For GaAlP2 (P-4m2), the aim is a minimum direct gap of 1.451 eV, within 0.010 eV. The question is what biaxial strain in the (001) plane gets there, and LDA+SOC calculations in GPAW 26.7.0 answer it. These values rest on structures that had already been relaxed with a different method, PBEsol. The search is confined to -2, -1, 0, +1 and +2 %, as these are the only settings at which runs can be made.

Starting at +2 %, the calculation gives 1.352 eV. A shortfall at the very edge of the range tells us where not to look. The search therefore continues on the one remaining side with +1 %, which returns 1.451 eV. This lands close enough to the target of 1.451 eV, and the search stops there.